The task is to find, among 10 crystals of four elements, one whose maximum zone-centre phonon frequency without LO shift is 931.0 cm⁻¹ within 30.0 cm⁻¹. Candidates are calculated one by one with PBEsol, using CP2K 2026.2.

As a starting point, the volume per atom of each candidate is taken from earlier calculations and shown in the table.

<table>
<tr><th>candidate</th><th>structure</th><th>volume per atom (Å³)</th></tr>
<tr><td>GaCuSeO</td><td>P3m1</td><td>16.358</td></tr>
<tr><td>Ni3RuSi3Ge</td><td>R3</td><td>12.017</td></tr>
<tr><td>BaZn2AsP</td><td>P3m1</td><td>22.648</td></tr>
<tr><td>V2SiS2N2</td><td>P-6m2</td><td>11.471</td></tr>
<tr><td>GaIn2As2P</td><td>Imm2</td><td>25.738</td></tr>
<tr><td>Sr2TiIrO6</td><td>I4/m</td><td>12.006</td></tr>
<tr><td>Pb4TeSeS2</td><td>P3m1</td><td>36.244</td></tr>
<tr><td>SnPb3TeSe3</td><td>Cm</td><td>30.363</td></tr>
<tr><td>AlGaSbAs</td><td>R3m</td><td>26.633</td></tr>
<tr><td>CaScGeH</td><td>P-6m2</td><td>19.159</td></tr>
</table>

In the search that follows, one guide is the trend seen earlier for crystals of four elements: where the volume per atom is larger, the maximum zone-centre phonon frequency without LO shift is mostly lower.

For GaIn2As2P, the first candidate, the calculation gives 324.2 cm⁻¹.

Since the value falls short of the target, the search moves to V2SiS2N2, whose volume per atom of 11.471 Å³ is smaller. Its result is 916.3 cm⁻¹.

This crystal is the one sought, and the search ends after two runs.